## Which biaxial strain in the (001) plane gives FeCoCuPd (Pmmm) the mean nearest-neighbour distance we want?

I want the mean nearest-neighbour distance of FeCoCuPd (Pmmm) to come to 2.577 Å, within 0.006 Å, and I search for the biaxial strain in the (001) plane that achieves this with PBEsol calculations in GPAW. Runs are available at -3, -1.5, 0, +1.5 and +3 % and at no other setting.

I begin with 0 %, which yields 2.525 Å.
The current result is too low. I use the fact that stretching a crystal usually moves its atoms apart to choose the side, and run +3 %. The result is 2.578 Å.
The target is met at +3 % with 2.578 Å, and I stop after two runs.